### Locating a wanted maximum zone-centre phonon frequency without LO shift among crystals that contain titanium

Calculations with rev-vdW-DF2 in CP2K search 10 crystals that contain titanium for a maximum zone-centre phonon frequency without LO shift of 600.65 cm⁻¹, within 10.00 cm⁻¹, one candidate at a time. Earlier calculations supply the mean nearest-neighbour distance for all candidates, and the table below lists them.

```
candidate              mean nearest-neighbour distance (Å)
TiNbCN (P4/mmm)                                     2.1862
TiSeS (P3m1)                                        2.4660
TiCoSb (half-Heusler)                               2.5544
TiPd3 (Cu3Au type)                                  2.7616
Ti2Si (R-3m)                                        2.4716
TiNiSn (half-Heusler)                               2.5792
Ti2AlMo (Heusler)                                   2.7409
Ti2Se3S (P3m1)                                      2.5338
TiAlC2 (P4/mmm)                                     2.1504
HfTiS4 (P2/m)                                       2.4542
```

Among crystals that contain titanium, a larger mean nearest-neighbour distance mostly goes with a lower maximum zone-centre phonon frequency without LO shift, as earlier results show. The search uses this to pick candidates.

First in line is TiNiSn, with a calculated maximum zone-centre phonon frequency without LO shift of 242.00 cm⁻¹. To raise the result, the next candidate is TiNbCN, whose mean nearest-neighbour distance of 2.1862 Å is smaller. It gives 596.19 cm⁻¹. With this result, the search has found the crystal it looks for.